# Candidates for a target minimum direct gap among crystals of space group C222_1

Which of 9 crystals of space group C222_1 has a minimum direct gap of 3.297 eV within 0.100 eV? Candidates are calculated one at a time with PBEsol in GPAW 26.7.0.

Known volumes per atom of the candidates, from earlier calculations, are as follows.

| candidate | volume per atom (Å³) |
|---|---|
| K4ZnP2 | 30.52 |
| SnO2 | 22.41 |
| K4ZnSb2 | 37.69 |
| K4ZnBi2 | 39.64 |
| SnSiO4 | 16.15 |
| Si3GeC2 | 13.32 |
| Na2ZnSiO4 | 12.82 |
| GeO2 | 16.35 |
| K4ZnAs2 | 32.61 |

The choice of candidate follows a trend seen in earlier results for crystals of space group C222_1. There, a larger volume per atom mostly comes with a smaller minimum direct gap. Starting with K4ZnBi2, the calculated minimum direct gap is 0.501 eV. To raise the value, a crystal with a smaller volume per atom is taken: SnSiO4, at 16.15 Å³. Its result is 3.021 eV. By a linear estimate from the last two results, the target lies at a volume per atom near 13.58 Å³. Si3GeC2, at 13.32 Å³, is the closest remaining candidate and gives 0.231 eV. Contrary to expectation, the result for Si3GeC2 moved away from the target. This shows that the volume per atom does not account for everything. The search continues from here. To raise the value, a crystal with a smaller volume per atom is taken: Na2ZnSiO4, at 12.82 Å³. Its result is 3.325 eV. This crystal is the one sought. The search is complete.